# Screening silver-doped crystals by substitution energy

We search among 10 silver-doped crystals for one with a substitution energy of 0.974 eV within 0.200 eV, computing one candidate at a time with MACE-MPA-0 in MACE 0.3.16. The following table gives the distance to the site's neighbours of the candidates, as obtained in earlier calculations.

| candidate | crystal structure | defect | mean distance to neighbours (Å) |
|---|---|---|---|
| CdGeAs2 | I-42d | Ag-doped, cell of 40 atoms | 2.5899 |
| Zn7CdS8 | P3m1 | Ag-doped, cell of 64 atoms | 2.4985 |
| PdPt3Si4 | Pm | Ag-doped, cell of 32 atoms | 2.7078 |
| CaMgF4 | P4/mmm | Ag-doped, cell of 24 atoms | 2.3769 |
| NiCuPd4Sn2 | Pmmm | Ag-doped, cell of 32 atoms | 2.8462 |
| PdPb2 | I4/mcm | Ag-doped, cell of 24 atoms | 3.0603 |
| MnCoSb | half-Heusler | Ag-doped, cell of 24 atoms | 2.7470 |
| MgTi2O5 | Cmcm | Ag-doped, cell of 48 atoms | 2.3090 |
| LiAl2Pd | Heusler | Ag-doped, cell of 32 atoms | 2.7041 |
| Li3NbS4 | P-43m | Ag-doped, cell of 32 atoms | 2.6124 |

Among silver-doped crystals, a larger distance to the site's neighbours has mostly gone together with a lower substitution energy in earlier results, and the search makes use of this.

1. Candidate one is Ag-doped MgTi2O5, which yields 6.183 eV.
2. This is too high, so we take a crystal with a larger distance to the site's neighbours next: Ag-doped MnCoSb, whose distance to the site's neighbours is 2.7470 Å. It gives 1.094 eV.

With its value inside the tolerance around the target of 0.974 eV, this crystal completes the search after two runs.